Setting the biaxial strain in the (11-20) plane for a target density in GaBP2 (P3m1)

Which biaxial strain in the (11-20) plane brings the density of GaBP2 (P3m1) to 3.735 g/cm³, give or take 0.009 g/cm³? Runs with LDA in SIESTA 5.4.2 settle it. The available runs cover -1.6, -0.8, 0, +0.8 and +1.6 % and nothing in between.

A first run at -0.8 % returns 3.868 g/cm³. So far the result is too high, and stretching a crystal usually lowers its density. That points the search toward +0.8 %, where the value becomes 3.776 g/cm³. The last two results, joined by a straight line, suggest about +1.51 %. At +1.6 %, the nearest setting on offer, the value is 3.730 g/cm³. With the target reached within the tolerance, no further runs are needed. In total the search took three runs.

Here are all the runs from this search, in the order they were carried out.

| strain (%) | density (g/cm³) |
|---|---|
| -0.8 | 3.868 |
| 0.8 | 3.776 |
| 1.6 | 3.730 |